The task was to identify, among 11 crystals of space group P4_2/mnm, a crystal with an elastic constant C33 of 329 GPa ± 9 GPa. I calculated candidates one by one using SevenNet-l3i5 in SevenNet.

Earlier calculations provide the mean nearest-neighbour distance for all candidates. I list them here.

```
candidate	mean nearest-neighbour distance (Å)
Ta2CdO6	2.0333
MgSb2O6	2.0175
CuBi2O6	2.0743
Ta2ZnO6	2.0092
LuCo4P2	2.3339
MgBi2O6	2.1144
Na3AgO3	2.1512
Al3Co	2.3548
LuPd4P2	2.4522
ZnBi2O6	2.1162
Zn3Co	2.3854
```

For crystals of space group P4_2/mnm, earlier results show that a larger mean nearest-neighbour distance mostly goes with a lower elastic constant C33, and I choose the next candidate on that basis.

Starting candidate: MgBi2O6, result 241 GPa.

To bring the value up, I picked Ta2ZnO6, with a smaller mean nearest-neighbour distance (2.0092 Å), and got 338 GPa.

This is the crystal the search was meant to find, and no further candidates need checking.